At which share of Al replaced by Ga does the volume per atom of ScAl2 (cubic Laves) reach 17.431 Å³, within 0.040 Å³? This section answers the question with PBEsol calculations in the unnamed code. The runs can only be made at the following settings: 0, 25, 50, 75 and 100 %.

At 50 %, the first run gives a value of 17.213 Å³. The result lies too low. One point alone does not show the trend, so we add a run at 75 %, which yields 17.035 Å³. Following a straight line through the last two points, the target should lie near 19 %. So the next run is at 25 %, the closest setting, and gives 17.457 Å³. With this result close enough to 17.431 Å³, the search ends after three runs.

For reference, the following table collects every run from this section in the order they were made.

```json
[
  {"share replaced (%)": 50, "volume per atom (Å³)": 17.213},
  {"share replaced (%)": 75, "volume per atom (Å³)": 17.035},
  {"share replaced (%)": 25, "volume per atom (Å³)": 17.457}
]
```